### Selection of crystals of space group P4/mmm by shear modulus

The objective is to find, among 10 crystals of space group P4/mmm, a crystal whose shear modulus is 101 GPa within 3 GPa. Each candidate is calculated separately with PET-OMAD-S in UPET.

Values of the mean nearest-neighbour distance from earlier calculations are available for all candidates and are tabulated below.

| candidate | mean nearest-neighbour distance (Å) |
|---|---|
| Ca2CdCuS4 | 2.71 |
| YInN2 | 2.38 |
| PdRh | 2.70 |
| Cd3SnTe4 | 3.00 |
| Sc2SbAs | 2.81 |
| Al2NiRh | 2.54 |
| Ti2PtW | 2.70 |
| Zr3Pd5 | 2.78 |
| ZrTiGe2 | 2.64 |
| Ti6AlInC2 | 2.25 |

Earlier results for crystals of space group P4/mmm show that those with a larger mean nearest-neighbour distance mostly have a lower shear modulus. This guides the choice of the next candidate. For Sc2SbAs, the first candidate, the calculated shear modulus is 42 GPa. To raise the result, the next crystal has a smaller mean nearest-neighbour distance: YInN2, at 2.38 Å. Its calculation gives 102 GPa. This crystal matches the target of 101 GPa within the tolerance. The search ends after two runs.